# Searching crystals that contain gallium for a wanted minimum direct gap

Among 16 crystals that contain gallium, the aim is one with a minimum direct gap of 2.834 eV, within 0.100 eV. Candidates are calculated one after another with HSE06+D3(BJ) in VASP 6.6.1. The crystal structures had been relaxed with PBE before these calculations.

For every candidate, the mean atomic mass is known in advance:

<table>
<tr><th>candidate</th><th>structure</th><th>mean atomic mass (u)</th></tr>
<tr><td>GaIn2AsP2</td><td>P3m1</td><td>72.7</td></tr>
<tr><td>GaN</td><td>zinc blende</td><td>41.9</td></tr>
<tr><td>BaGaGeH</td><td>P3m1</td><td>70.2</td></tr>
<tr><td>GaP</td><td>zinc blende</td><td>50.3</td></tr>
<tr><td>GaAs</td><td>wurtzite</td><td>72.3</td></tr>
<tr><td>Al3Ga3SbAs5</td><td>P3m1</td><td>65.5</td></tr>
<tr><td>GaN</td><td>wurtzite</td><td>41.9</td></tr>
<tr><td>Al3GaS6</td><td>R3</td><td>34.3</td></tr>
<tr><td>GaIn2AsP2</td><td>Imm2</td><td>72.7</td></tr>
<tr><td>GaN</td><td>rock salt</td><td>41.9</td></tr>
<tr><td>GaAgSbCl</td><td>R3m</td><td>83.7</td></tr>
<tr><td>GaInS3</td><td>P6_3/mmc</td><td>56.1</td></tr>
<tr><td>Ga6As3P2N</td><td>P31m</td><td>59.9</td></tr>
<tr><td>Ga2InAs3</td><td>P6_3mc</td><td>79.8</td></tr>
<tr><td>AlGa2SbAs2</td><td>P3m1</td><td>73.0</td></tr>
<tr><td>GaIn2As2P</td><td>I-4m2</td><td>80.0</td></tr>
</table>

Earlier results for crystals that contain gallium point to a rule that holds for most of them: a higher mean atomic mass goes with a smaller minimum direct gap. The candidates were picked on that basis.

The search begins with GaP, whose minimum direct gap is 2.573 eV.

Since the value is too low, the next choice is GaN (zinc blende), whose mean atomic mass is lower at 41.9 u. The result is 2.797 eV.

So this crystal is the one that was wanted, and no further candidates need to be checked.